Among 13 crystals of space group I4/mmm, which reaches a density of 6.3 g/cm³ to within 0.2 g/cm³? VASP 6.6.1 calculations with PBE, one candidate at a time, will tell.

For all candidates, the mean atomic mass is known in advance:

```
candidate  mean atomic mass (u)
Rb2NaPt                   97.25
Nb2MoO2                   62.75
KNd2Sb3                  115.48
Bi2Te2O                  137.83
FeO                       35.92
Hf                       178.49
Li4C                       7.95
Zn2SbO4                   45.22
EuH4                      31.20
KAs3                      65.97
Na3Be                     19.50
SnF4                      38.94
Zn2Sn5N                   92.29
```

The mean atomic mass serves as a guide here, since earlier results for crystals of space group I4/mmm show that a higher mean atomic mass mostly comes with a higher density.

The first candidate is FeO, with a density of 6.0 g/cm³. The result is below the target. We move to a higher mean atomic mass and take SnF4 (38.94 u), which gives 4.5 g/cm³. Against the rule of thumb, the value for SnF4 is further from the target. The mean atomic mass is clearly not the whole story. Since that is too low, KAs3, with a higher mean atomic mass of 65.97 u, is next. Result: 4.8 g/cm³. The value falls short of the target, so the next candidate has a higher mean atomic mass. Zn2Sn5N, at 92.29 u, gives 6.4 g/cm³. The crystal fits the target 6.3 g/cm³. The search is finished.